## Setting the thickness of a film with (11-20) faces to match a wanted mean nearest-neighbour distance for AlInSbAs (P3m1)

The question here is at which thickness of a film with (11-20) faces the mean nearest-neighbour distance of AlInSbAs (P3m1) reaches 2.533 Å, within 0.001 Å. We answer it with PET-MAD-S 1.6+D3(BJ) calculations in UPET. Only the following settings are available for runs: 4.3, 8.6, 13 and 17.3 Å.

We start at 17.3 Å and get 2.535 Å. With the first run at the end of the range already too high, every remaining candidate lies on one side. The workflow picks 8.6 Å and obtains 2.528 Å. The results at 8.6 Å and 17.3 Å lie on either side of the target. A run at 13 Å, between them, gives 2.533 Å. This meets the target within the tolerance. The search took three runs in total.

For reference, here are all of the runs from this section in the order they were made.

```
thickness (Å)  mean nearest-neighbour distance (Å)
17.3                                         2.535
8.6                                          2.528
13                                           2.533
```